### Films with (11-20) faces that contain phosphorus: selection by ionisation energy

For 13 films with (11-20) faces that contain phosphorus, the question is which one reaches an ionisation energy of 5.688 eV within 0.020 eV. One candidate after another is calculated with LDA, using CP2K. Before these calculations, all structures had been relaxed using PBEsol. Earlier calculations give the band gap of each candidate, as listed below.

| candidate | crystal structure | film | band gap (eV) |
|---|---|---|---|
| AlIn2Sb2P(11-20) | P3m1 | 8.7 Å | 0.9 |
| AlInAsP(11-20) | R3m | 4.1 Å | 1.8 |
| AlGa4P2N3(11-20) | R3m | 5.1 Å | 0.8 |
| AlGaPN(11-20) | P3m1 | 8.7 Å | 0.7 |
| In3AsP2(11-20) | P3m1 | 8.4 Å | 1.1 |
| GaIn2As2P(11-20) | P3m1 | 4.2 Å | 1.6 |
| GaInSbP(11-20) | P3m1 | 8.4 Å | 1.1 |
| AlGa3As2P2(11-20) | R3m | 3.9 Å | 1.7 |
| AlGa2As2P(11-20) | P3m1 | 7.9 Å | 1.0 |
| AlGa3As3P(11-20) | R3m | 7.9 Å | 1.0 |
| Ga2In3As2P3(11-20) | R3m | 8.2 Å | 1.1 |
| Al2InAsP2(11-20) | P3m1 | 8.0 Å | 1.3 |
| KTiPBr(11-20) | R3m | 3.8 Å | 0.2 |

For films with (11-20) faces that contain phosphorus, earlier results indicate that the ionisation energy is mostly higher where the band gap is larger. This trend guides the choice. Calculation begins with Ga2In3As2P3(11-20), which gives 5.236 eV. Since the result falls short of the target, the next candidate is Al2InAsP2(11-20), with a larger band gap of 1.3 eV. Its result is 5.592 eV. This is too low, so a crystal with a larger band gap comes next: GaIn2As2P(11-20), whose band gap is 1.6 eV. It gives 5.355 eV. For GaIn2As2P(11-20), the result departs from the target instead of approaching it, so the band gap alone does not decide the outcome. The search goes on. Since the result falls short of the target, the next candidate is AlInAsP(11-20), with a larger band gap of 1.8 eV. Its result is 5.685 eV. In total four runs were needed to find the crystal that was looked for.